## Matching a wanted minimum direct gap within a set of crystals that contain aluminium

The target is a minimum direct gap of 3.6 eV, within 0.1 eV. There are 11 crystals that contain aluminium to choose from. Each is calculated in turn with PBE in CP2K. Before these calculations, the structures had been relaxed with PBEsol. The following table lists the candidates with their mean atomic mass, known beforehand.

```
candidate      structure  mean atomic mass (u)
BaZrAl2O6           Imm2                  37.9
Y3ScAl4In4N12       P3m1                  43.6
Al7InN8           P4/mmm                  26.0
YScAlN3               Cm                  33.8
YAlSi2O7              C2                  25.8
Na6AlGaF12          R-3m                  23.1
Sc2Al2InN5          R-3m                  32.9
Y2AlGaN4            P3m1                  41.3
YScAl2In2N6         P3m1                  41.8
Y3AlO6                R3                  39.0
Al6GaN7              R3m                  23.5
```

For crystals that contain aluminium, earlier results link the mean atomic mass and the minimum direct gap. A higher mean atomic mass mostly means a smaller minimum direct gap. The choice of candidates follows this rule. The search begins with Sc2Al2InN5. Its minimum direct gap is 2.3 eV. Since the value is too low, we move to a lower mean atomic mass. The candidate is Al7InN8 (26.0 u), which gives 3.6 eV. This crystal meets the target. The search took two runs.